Our aim was to tune the strain along [001] under uniaxial stress until the uniaxial stress of SnPbTeSe (P4/mmm) came within 0.40 GPa of 1.71 GPa. All runs were done in GPAW 26.7.0 with LDA. Our choice was restricted to the settings we could actually run, which were -3, -1.5, +1.5 and +3 %.

The first run, at +3 %, gives 3.59 GPa.

So far the value is too high. We know that more stretching needs more tensile stress, so the next step was -1.5 %, which gave -2.36 GPa.

From a straight line through the last two runs we expect the target at about +1.6 %. The nearest setting is +1.5 %, giving 1.97 GPa.

This is close enough to 1.71 GPa, and we are done after three runs.

Below is a table of all the runs mentioned above, kept in the order in which they were run.

```json
[
  {"strain (%)": 3, "uniaxial stress (GPa)": 3.59},
  {"strain (%)": -1.5, "uniaxial stress (GPa)": -2.36},
  {"strain (%)": 1.5, "uniaxial stress (GPa)": 1.97}
]
```